Protocol: the share of Se replaced by S needed for a target lattice parameter c of Pb2TeSe (Pmmm)

The question is at which share of Se replaced by S the lattice parameter c of Pb2TeSe (Pmmm) reaches 13.2467 Å, within 0.0100 Å. I answer it with PBEsol calculations in VASP 6.6.1. The set of settings I can compute is fixed to 0, 33.3, 66.7 and 100 %, and no other setting can be checked.

At 66.7 %, the first calculation yields 13.1751 Å.

This is too low. With only one run, I cannot tell which way to go, so I try 0 % next. It gives 13.2979 Å.

A straight line through the last two runs reaches the target at about 28 %. The nearest available setting is 33.3 %, which gives 13.2425 Å.

With this the target is met, and I close the search after three runs.